Of 10 crystals of space group I4mm that contain carbon, which reaches an elastic constant C11 of 597.12 GPa, within 3.00 GPa? Calculations with PBEsol in VASP answer this, one candidate at a time.

For each candidate, the formation energy from earlier calculations is:

| candidate | formation energy (eV/atom) |
|---|---|
| Ti2NbC2N | −1.170 |
| Hf2MoC2N | −0.988 |
| Hf2NbC2N | −1.239 |
| TiTaNbC3 | −0.779 |
| Zr2NbCN2 | −1.410 |
| HfTaWC3 | −0.517 |
| ZrHf2CN2 | −1.698 |
| HfTaNbC3 | −0.789 |
| ZrHf2C2N | −1.363 |
| TiTaWC3 | −0.545 |

For crystals of space group I4mm that contain carbon, earlier results link a higher formation energy to a higher elastic constant C11 in most cases. The choice follows this rule.

Hf2MoC2N is calculated first and gives 558.46 GPa.

The value lies below the target, so TiTaWC3 is chosen for its higher formation energy, −0.545 eV/atom. It yields 627.18 GPa.

Following a linear estimate, the target should lie at a formation energy of about −0.739 eV/atom. No remaining crystal is closer to this than TiTaNbC3, at −0.779 eV/atom. Its result is 598.93 GPa.

The result is within the tolerance. This crystal is the one sought, found after three runs.